Among 16 crystals that contain lithium, I searched for one with a maximum zone-centre phonon frequency without LO shift within 20 cm⁻¹ of 270 cm⁻¹, calculating the candidates one at a time with MACE-MPA-0 in MACE 0.3.16.

For each candidate, the mean nearest-neighbour distance is already known from earlier calculations. I collect these values in the following table.

```
candidate           mean nearest-neighbour distance (Å)
LiNbO3 (R-3c)                                    2.0074
LiIn2Pd (Heusler)                                2.8689
Ba2LiBrO6 (Fm-3m)                                2.0881
Li2TaSbO6 (R3)                                   1.9885
Li4Mg2SiGeO8 (Pm)                                1.8183
LiBiO3 (C2/m)                                    2.1048
NaLiSO4 (P6_3)                                   1.6928
Ca2LiOsO6 (Fm-3m)                                2.0701
LiTaTeO6 (Imma)                                  2.0161
LiHf2BiO6 (P4/mmm)                               2.2091
Li2InNi (F-43m)                                  2.6957
Li2VBiO6 (P4/m)                                  2.0239
Na3LiAl4O8 (C2)                                  1.8864
NaLi2Sb (Heusler)                                2.9638
LiAgB2S4 (I-4)                                   2.0862
LiInO (P4/mmm)                                   2.1684
```

For crystals that contain lithium, earlier results indicate that a larger mean nearest-neighbour distance mostly goes with a smaller value of maximum zone-centre phonon frequency without LO shift, and I chose the candidates with this in mind. The first candidate is Li2TaSbO6, and its maximum zone-centre phonon frequency without LO shift comes out as 805 cm⁻¹. The result lies above the target, so the next candidate was Li2InNi, with a larger mean nearest-neighbour distance of 2.6957 Å. Its result is 386 cm⁻¹. A straight line through the last two results puts the target at a mean nearest-neighbour distance of about 2.8915 Å. Of the remaining candidates, LiIn2Pd comes closest (2.8689 Å), and it gives 287 cm⁻¹. This crystal is the one I was looking for.